We searched 10 films with (001) faces that contain palladium for one with a surface energy of 1.4 J/m², within 0.1 J/m². Each candidate was calculated in turn with EAM in LAMMPS. Earlier calculations provide the mean nearest-neighbour distance for all candidates. The table lists them.

```
candidate	crystal structure	film	mean nearest-neighbour distance (Å)
AuPd2(001)	Cmcm	7.9 Å	2.73
NiPd(001)	C2/m	13.0 Å	2.56
Pd(001)	Fd-3m	8.4 Å	2.60
Pd2Pt(001)	I4/mmm	11.9 Å	2.73
Au4Pd(001)	C2/m	12.0 Å	2.76
Ni2Pd(001)	C2/c	4.2 Å	2.51
FeCo2Pd2(001)	C2/m	10.4 Å	2.51
Pd2Pt3(001)	C2/m	8.7 Å	2.71
Ni3Pd2(001)	C2/m	10.9 Å	2.51
Fe2CoPd(001)	Cmcm	4.0 Å	2.45
```

Among films with (001) faces that contain palladium, a larger mean nearest-neighbour distance mostly goes with a lower surface energy, according to earlier results. This trend guided the search.

The first candidate is Ni3Pd2(001). Its surface energy is 1.8 J/m².

The value is too high. The next candidate, Pd2Pt3(001), has a larger mean nearest-neighbour distance of 2.71 Å and gives 2.0 J/m².

With Pd2Pt3(001), the value moved away from the target. The mean nearest-neighbour distance is therefore not all that matters, and we continued the search. To lower the result, we chose AuPd2(001), whose mean nearest-neighbour distance is larger (2.73 Å). This gives 1.4 J/m².

This crystal meets the target of 1.4 J/m², and the search ends.